## The Young's modulus of ZnHg2Te3 (Imm2) as a function of share of Te replaced by S

The question here concerns ZnHg2Te3 (Imm2): for what share of Te replaced by S is its Young's modulus equal to 41 GPa, within 1 GPa? I address it with PBE, as implemented in VASP 6.6.1. Calculations are available only at the following settings: 0, 33.3, 66.7 and 100 %.

I started the search at 66.7 %, where the value comes out as 48 GPa. Being above the target, this result calls for a second run to establish the direction. At 0 % I obtain 41 GPa. That is close enough to 41 GPa, and the search is complete.